Let me now determine at which biaxial strain in the (001) plane the volume per atom of TiSiO4 (F-43m) equals 20.11 Å³ to within 0.03 Å³. I calculate it with rigid-ion Morse, running LAMMPS. The runs I have available cover -1.5, 0, +1.5 and +3 % and nothing in between.

The first run, at +1.5 %, gives 20.17 Å³. The value so far is too high. Since stretching a crystal usually gives it more volume, I move to 0 %, which gives 20.02 Å³. I cannot reach 20.11 Å³ with the settings available. The neighbours 0 % and +1.5 % bracket it without either being within the tolerance. My best choice is +1.5 %, with 20.17 Å³, and a straight line between the two results suggests about +0.9 %.